The question is which of 11 films with (100) faces reaches a surface energy of 1.03 J/m², within 0.04 J/m². Each candidate is calculated in turn, with r2SCAN in VASP 6.6.1. Table: mean nearest-neighbour distance for each candidate, from earlier calculations.

```
candidate        crystal structure    film  mean nearest-neighbour distance (Å)
HfTiO4(100)                  I-4m2   3.9 Å                               1.8942
PdP2(100)                     C2/c   8.8 Å                               2.2344
Al4InSb4P(100)                 I-4  19.2 Å                               2.5688
Al2InSb3(100)                I-4m2   8.9 Å                               2.6946
GeO2(100)                     Pbcn   6.5 Å                               1.8230
Sr2TiSnO6(100)                I4/m  11.2 Å                               2.0521
NiSi2P3(100)                  Imm2   7.0 Å                               2.2028
TiCoSiGe(100)               Pmn2_1   7.6 Å                               2.3693
InAg(100)                     C2/m   7.2 Å                               2.9354
Ga2InAs2P(100)                Imm2   6.1 Å                               2.4127
Ti2Ag2SiGe(100)             Pmn2_1   5.7 Å                               2.5364
```

Earlier results for films with (100) faces show a trend. Those with a larger mean nearest-neighbour distance mostly have a lower surface energy. This guides the choice of candidates.

First candidate: Ti2Ag2SiGe(100). Its surface energy comes out at 1.65 J/m². The last result is too high, so the search moves to a larger mean nearest-neighbour distance. InAg(100) (2.9354 Å) gives 0.60 J/m². A straight line through the last two results puts the target at a mean nearest-neighbour distance of about 2.7720 Å. Closest among those left is Al2InSb3(100) (2.6946 Å), which gives 0.56 J/m². The result for Al2InSb3(100) moved away from the target. This goes against the rule of thumb. So the mean nearest-neighbour distance is not all that counts. The search goes on. Since the value is too low, the next candidate should have a smaller mean nearest-neighbour distance. Al4InSb4P(100), with 2.5688 Å, gives 1.02 J/m². This crystal is the one sought. The search ends.